The lattice parameter b of AlTe (single layer) depends on the share of Te replaced by Se. We look for the share of Te replaced by Se that gives 23.493 Å, within 0.080 Å. For this we run r2SCAN calculations in VASP. The calculations can be done only at 0, 16.7, 50, 83.3 and 100 %.

The first run is at 83.3 %. It gives 22.469 Å.

Too low so far. A single run cannot show the direction. We therefore try 16.7 %, which gives 23.441 Å.

The value lies within the tolerance. We stop after two runs.